Screening crystals of four elements by mean nearest-neighbour distance

Using PBEsol in Quantum ESPRESSO, I calculated the mean nearest-neighbour distance for one candidate at a time, to find which of 9 crystals of four elements reaches 2.392 Å within 0.020 Å.

Below is the mean atomic mass of every candidate, which did not need to be calculated:

| candidate | structure | mean atomic mass (u) |
|---|---|---|
| La2AlRuO6 | P4/mmm | 50.19 |
| Mg2CdPbF8 | I4/mmm | 43.35 |
| ScHf2TaO8 | I-4 | 59.24 |
| AlIn2P2N | Pm | 55.43 |
| SrLaScO4 | I4mm | 47.93 |
| La2HSe2I | Pmm2 | 93.94 |
| WMoSO9 | P2/m | 37.99 |
| Ga2InSbP2 | P3m1 | 73.00 |
| Ga5InAs3P3 | Pm | 65.09 |

The search was guided by a trend seen in earlier results for crystals of four elements, namely that a higher mean atomic mass mostly comes with a larger mean nearest-neighbour distance.

I began with La2AlRuO6, whose mean nearest-neighbour distance came out as 2.059 Å.

As the value was too low, I moved to Ga2InSbP2, whose mean atomic mass of 73.00 u is higher. It gave 2.464 Å.

From a linear estimate through the last two results, a mean atomic mass of about 68.94 u would be needed. The nearest candidate left was Ga5InAs3P3, at 65.09 u, giving 2.391 Å.

That result identifies the crystal I was looking for, and no further candidates were examined.